## Finding the pressure that gives CdPtH6 (R-3) a target band gap

We want the band gap of CdPtH6 (R-3) to come to 0.986 eV, give or take 0.020 eV, and we look for the pressure that does this. Each run is a PBEsol calculation in VASP. The available settings are 0, 1.5, 3 and 6 GPa, and no others can be used for a run.

The first run, at 6 GPa, gives 1.165 eV. With the first run at one end of the range giving too high a value, the search can only continue toward the other end. The next step is 1.5 GPa, which yields 0.972 eV. This is close enough to 0.986 eV, so the search is complete after two runs.